The task: among 10 crystals that contain lanthanum, find one with a Debye temperature of 293.3 K, give or take 4.0 K. Each candidate is calculated separately with PBEsol, using the unnamed plane-wave code.

For each candidate, the mean nearest-neighbour distance is known from earlier calculations and is shown in the table.

```json
[
  {"candidate": "La2AlSi", "structure": "Amm2", "mean nearest-neighbour distance (Å)": 2.8560},
  {"candidate": "La2CdCu", "structure": "P4/mmm", "mean nearest-neighbour distance (Å)": 3.1620},
  {"candidate": "La2O3", "structure": "P-4m2", "mean nearest-neighbour distance (Å)": 2.3938},
  {"candidate": "LaTaO4", "structure": "Cmc2_1", "mean nearest-neighbour distance (Å)": 2.0178},
  {"candidate": "LaAuSb2", "structure": "P4/nmm", "mean nearest-neighbour distance (Å)": 3.0100},
  {"candidate": "LaVMo2", "structure": "P2/m", "mean nearest-neighbour distance (Å)": 2.5975},
  {"candidate": "LaNbS4", "structure": "C2/c", "mean nearest-neighbour distance (Å)": 2.4555},
  {"candidate": "La2SbTe3", "structure": "P4/nmm", "mean nearest-neighbour distance (Å)": 3.2045},
  {"candidate": "LaLu2YO6", "structure": "Pm", "mean nearest-neighbour distance (Å)": 2.2222},
  {"candidate": "La3ScO", "structure": "Pm-3m", "mean nearest-neighbour distance (Å)": 2.7263}
]
```

To choose the next candidate, we use a trend from earlier results for crystals that contain lanthanum: where the mean nearest-neighbour distance is larger, the Debye temperature is mostly lower. Our first calculation is for La3ScO, and it gives a Debye temperature of 261.3 K. Since the result is too low, LaVMo2 comes next. Its mean nearest-neighbour distance of 2.5975 Å is smaller. The calculation gives 222.1 K. So LaVMo2 did not behave as the rule of thumb predicts. The mean nearest-neighbour distance does not tell the whole story, but we continue the search. Being below the target, the result points to a smaller mean nearest-neighbour distance. For LaTaO4 (mean nearest-neighbour distance 2.0178 Å), the calculation gave 415.2 K. A straight line through the last two results puts the target at a mean nearest-neighbour distance of about 2.3838 Å. Of the remaining candidates, La2O3 comes nearest (2.3938 Å), and it gives 324.2 K. Drawing a straight line through the last two points, we expect the target near a mean nearest-neighbour distance of 2.5215 Å. The closest candidate left is LaNbS4, at 2.4555 Å. Its result is 293.9 K. The result is close enough, so the search can stop here with this crystal.